This search goes through 10 crystals of space group Cm looking for a bulk modulus of 77.76 GPa, within 5.00 GPa. We run PET-OMAD-S in UPET on one candidate at a time.

For each candidate, the volume per atom is known from calculations done before. The values are:

| candidate | volume per atom (Å³) |
|---|---|
| Mg2Cd2Se3S | 26.24 |
| Si10GeC | 18.42 |
| GaB4As5 | 15.11 |
| AlGa2SbAs2 | 24.63 |
| Al2GaIn3N6 | 13.09 |
| Hf2TaVC2 | 13.98 |
| ZnHg3Te2Se2 | 29.85 |
| ZrSi2Ge3 | 20.05 |
| TaVWP3 | 14.24 |
| AlIn2BAs4 | 22.75 |

Among crystals of space group Cm, a larger volume per atom has mostly gone with a lower bulk modulus in earlier results, so that is our guide here.

Our first calculation, for Mg2Cd2Se3S, gives 49.99 GPa.

That is too low, so we moved to a crystal with a smaller volume per atom: AlIn2BAs4, at 22.75 Å³. It gives 67.01 GPa.

A linear estimate from the last two results points to a volume per atom near 20.55 Å³. The nearest remaining candidate is ZrSi2Ge3 (20.05 Å³), which gives 74.89 GPa.

With that, we have found the crystal we wanted, and no further candidates need checking.